# Finding the biaxial strain in the (100) plane that gives BaSi6N8 (Imm2) a desired in-plane stress

The question addressed here is at which biaxial strain in the (100) plane the in-plane stress of BaSi6N8 (Imm2) reaches 1.850 GPa, within 0.400 GPa, and it is answered by r2SCAN calculations in VASP. Calculations are available only at -1, -0.5, +0.5 and +1 %, so the answer can be given only in terms of these settings.

At −1 %, the initial run produces −3.960 GPa.

The present value is too low. Given that more stretching needs more tensile stress, the appropriate step is towards −0.5 %, and the run at that setting returned −1.961 GPa.

Drawing a straight line through the two most recent runs places the target at roughly +0.45 %, so the next run is made at the nearest available setting, +0.5 %, and gives 1.914 GPa.

This lies within the tolerance of the target, and the search therefore ends here.

Taken together, the runs of this section appear in the following table in chronological order.

| strain (%) | in-plane stress (GPa) |
|---|---|
| −1 | −3.960 |
| −0.5 | −1.961 |
| 0.5 | 1.914 |